Selection by band gap within a set of crystals of three elements

The goal is to find, among 10 crystals of three elements, a crystal with a band gap of 2.56 eV. A deviation of 0.20 eV is accepted. The band gap of each candidate is computed separately with SCAN in VASP 6.6.1. The geometries used here come from an earlier relaxation with PBEsol.

Each candidate's mean atomic mass is already known. The table below shows these values.

\begin{tabular}{lrr}
\hline
candidate & structure & mean atomic mass (u) \\
\hline
MgHgSe10 & C2/m & 84.6 \\
AgNO3 & R3m & 34.0 \\
Si2SnO6 & C222 & 30.1 \\
NaScO2 & I4\_1/amd & 25.0 \\
NbAlO4 & P-4m2 & 30.6 \\
CaGeO3 & R-3c & 32.1 \\
ZrWSi4 & F222 & 64.6 \\
Ta4VC5 & R-3m & 83.5 \\
TaVO5 & I4mm & 44.6 \\
WMoN2 & Pmm2 & 77.0 \\
\hline
\end{tabular}

Among crystals of three elements, a higher mean atomic mass mostly goes with a smaller band gap. The search uses this rule to choose the next candidate.

We start with Ta4VC5. The calculation gives 0.00 eV.

The target is higher than this result. A candidate with a lower mean atomic mass is therefore chosen. TaVO5, at 44.6 u, gives 0.42 eV.

Too low, so we move to a lower mean atomic mass. The candidate is NaScO2, at 25.0 u. The calculation yields 4.09 eV.

A straight line through the last two results puts the target at a mean atomic mass of about 33.2 u. Of the crystals left, AgNO3 comes nearest with 34.0 u, and it gives 1.83 eV.

From a linear estimate through the last two points, the target lies at a mean atomic mass of about 31.1 u. NbAlO4, at 30.6 u, comes closest and returns 2.60 eV.

This crystal fulfils the target of 2.56 eV. The search is complete.